**Finding the biaxial strain in the (0001) plane that gives BeO (wurtzite) the wanted volume per atom**

Here we search for the biaxial strain in the (0001) plane at which the volume per atom of BeO (wurtzite) equals 6.741 Å³ to within 0.010 Å³, using LDA in ABINIT. The workflow supports runs at -1, -0.5, 0, +0.5 and +1 % and at no other settings.

We start at 0 %, which gives 6.632 Å³. With the value too low at this point, the physics helps: stretching a crystal usually gives it more volume. Following that, the next setting is +1 %, which gave 6.739 Å³. This meets the target of 6.741 Å³ within the tolerance, so no further runs are needed.